Matching a wanted volume per atom within a set of crystals of the WC type

The question was which of 13 crystals of the WC type had a volume per atom of 20.65 Å³, within 1.00 Å³. The volume per atom was calculated with PBE in the unnamed code, one candidate at a time.

The values of the mean atomic mass, known in advance for each candidate, are collected below.

```
candidate  mean atomic mass (u)
CuSi                      45.82
SiN                       21.05
HgH                      100.80
CsAs                     103.92
CaI                       83.49
NbH                       46.96
BeTe                      68.31
CsCu                      98.23
NaH                       12.00
GaN                       41.87
ZnS                       48.72
AlCo                      42.96
LuSc                     109.96
```

In choosing among the candidates, use was made of earlier results for crystals of the WC type: those with a higher mean atomic mass had mostly shown a larger volume per atom.

A first calculation, for CsAs, gave a volume per atom of 34.98 Å³. Since the result was too high, the search moved to BeTe, a crystal with a lower mean atomic mass of 68.31 u. Its value was 20.13 Å³. The crystal examined last was accordingly the one being looked for.